Locating a specified density among crystals that contain magnesium

Which of 11 crystals that contain magnesium has a density of 3.04 g/cm³ within 0.10 g/cm³? Candidates are calculated one at a time with TPSS in VASP 6.6.1.

Each candidate's mean atomic mass is available in advance, as listed:

\begin{tabular}{lrr}
\hline
candidate & structure & mean atomic mass (u) \\
\hline
Mg2AsBr & P-6m2 & 50.9 \\
MgZnCd8Se10 & Pm & 88.9 \\
MgF2 & rutile & 20.8 \\
Mg6As2PBr3 & R32 & 47.2 \\
YMg & CsCl type & 56.6 \\
CaMg2Bi2 & P-3m1 & 101.3 \\
MgZnTe2 & P3m1 & 86.2 \\
Mg2Si & antifluorite & 25.6 \\
SrMg2Bi2 & P-3m1 & 110.8 \\
Mg2AgAu & P4/mmm & 88.4 \\
MgSiSb2 & Pna2\_1 & 74.0 \\
\hline
\end{tabular}

Earlier results for crystals that contain magnesium show that a higher mean atomic mass mostly goes with a higher density. This guides the choice among crystals that contain magnesium.

1. Candidate 1: Mg2AsBr. Result: 3.21 g/cm³.
2. To bring the value down, a crystal with a lower mean atomic mass is taken: Mg6As2PBr3, at 47.2 u. Its result is 3.03 g/cm³.

This crystal is the one sought. The search is complete.